Search over pressure for Al2PN (P3m1). Goal: density = 2.91 g/cm³ within 0.01 g/cm³. Runs: LDA, GPAW 26.7.0. Runs are available only at 0, 2.5, 5 and 7.5 GPa.

Initial setting 0 GPa, result 2.80 g/cm³. 5 GPa was chosen next because pressure raises the density and the value so far is too low. It gives 2.91 g/cm³. The result is close enough to 2.91 g/cm³. Search ends.